Using PBE in VASP 6.6.1, I calculate the band gap of 12 crystals that contain selenium one at a time until one reaches 2.101 eV within 0.050 eV. I list below the known formation energy of the candidates, as obtained in earlier calculations.

```
candidate	structure	formation energy (eV/atom)
MgBeSe4	P2_1/c	-0.53
ZnAg2SiSe4	P1	-0.35
Cu3SeC	Pmmm	0.52
ScInSe3	Cm	-1.04
ZnPb2Se3	P-3m1	-0.47
HfMoSe4	P-4m2	-0.48
MgPb4Se4S	I4mm	-0.66
LiYTeSe	P3m1	-1.49
Cd5Se3S2	I-4m2	-0.62
Mg2Cd2TeSe3	P3m1	-0.84
FeMo4Se8	F-43m	-0.47
NaLaSeO	R3m	-2.14
```

In earlier results for crystals that contain selenium, the band gap mostly went down when the formation energy went up. This guides the search.

The first candidate is Mg2Cd2TeSe3, with a band gap of 0.925 eV. That is too low, so I take a crystal with a lower formation energy next: NaLaSeO, whose formation energy is −2.14 eV/atom. It gives 2.078 eV. This is the crystal I was looking for, so the search ends here.